Which of these 9 crystals that contain niobium has a bulk modulus of 247.9 GPa, give or take 5.0 GPa? We work through them one by one with PET-MAD-S 1.6 runs in UPET.

From earlier calculations we already know the formation energy for every candidate. Here they are:

\begin{tabular}{lrr}
\hline
candidate & structure & formation energy (eV/atom) \\
\hline
Ti2NbN3 & C2/m & -1.7097 \\
TiNb2MoN4 & P-6m2 & -1.1462 \\
TaNbCN & P4/mmm & -0.8963 \\
Nb3GeSnC3 & Pm & 0.2936 \\
Ti2NbN3 & I4/mmm & -1.7032 \\
NbPd & P4/nmm & -0.3352 \\
NbVCN & P3m1 & -0.8900 \\
TaNbC2 & Imm2 & -0.3274 \\
TiNbSi4 & P2\_1/m & -0.5083 \\
\hline
\end{tabular}

For crystals that contain niobium, past results show formation energy and bulk modulus mostly moving in opposite directions: a higher formation energy, a lower bulk modulus. That steers the search.

First candidate: Ti2NbN3 (I4/mmm), with a bulk modulus of 267.0 GPa. Too high, so we chose TiNb2MoN4, with a higher formation energy of -1.1462 eV/atom. It gives 262.8 GPa. Since the value exceeds the target, the next candidate is TaNbCN, whose formation energy is higher at -0.8963 eV/atom. Its result is 247.6 GPa. This is the crystal we were looking for, found after three runs.